Calculations with PBEsol in GPAW are used to determine the biaxial strain in the (001) plane at which the in-plane stress of Cu2ZnSnS4 (I-4) comes to -1.39 GPa, within a tolerance of 0.10 GPa. A run is possible at each of -1.6, -0.8, +0.8 and +1.6 %, and these are the only settings we can use.

The first run, at +1.6 %, gives 1.31 GPa. The result up to this point is too high. It is known that more stretching needs more tensile stress, so the setting has to be shifted accordingly, and with -0.8 % the calculation gives -0.69 GPa. From the last two points, a straight line hits the target at about -1.64 %. Running at -1.6 %, as close as the settings allow, yields -1.41 GPa. The result is close enough to the target value of -1.39 GPa to fall within the tolerance, and the search is complete after three runs.